### Finding the right biaxial strain in the (10-10) plane for the volume per atom of IrRu (WC type)

Our aim was to tune the biaxial strain in the (10-10) plane until the volume per atom of IrRu (WC type) came within 0.020 Å³ of 13.640 Å³. All runs were done in VASP with PBEsol. The runs were limited to -1, -0.5, 0, +0.5 and +1 %, so no other settings were available to us.

The first run, at 0 %, gives 13.699 Å³. So far the value is too high. We know that stretching a crystal usually gives it more volume, so the next step was −0.5 %, which gave 13.605 Å³. We could not find a setting that hits 13.640 Å³ within the tolerance. It sits between the results of the neighbouring settings −0.5 % and 0 %. Of these, −0.5 % comes closest with 13.605 Å³. Drawing a straight line between them suggests the target would be reached at about −0.31 %.